We look for the share of Si replaced by Ge that brings the lattice parameter a of Pd2Si (P-62m) to 6.53 Å, with a tolerance of 0.01 Å. The calculations use PBE as implemented in Quantum ESPRESSO 7.5. Runs are only possible at the following settings: 0, 33.3, 66.7 and 100 %.

A first calculation at 33.3 % yields 6.63 Å. The value is above the target. One run alone cannot tell us the direction, so we try 66.7 % next and obtain 6.68 Å. We went the wrong way, so the next run goes to 0 % instead. It gives 6.54 Å. This is close enough to the target of 6.53 Å, within the tolerance, and the search ends after three runs.